At which thickness of a film with (11-20) faces does CoPtO2 (R-3m) have a density of states near the Fermi level of 0.590 states/eV per atom, within 0.010 states/eV per atom? This is determined with PBEsol calculations in VASP. The answer must come from runs at 4.2, 5.6, 7 and 8.4 Å, since these are the only settings that can be computed.

Run 1 is at 4.2 Å: 0.905 states/eV per atom. The first run already used a setting at the end of the range, and its value came out too high. That leaves only the settings on one side of it, so the next run uses 7 Å. It gives 0.587 states/eV per atom. That meets the target within the tolerance. The search stops here after two runs.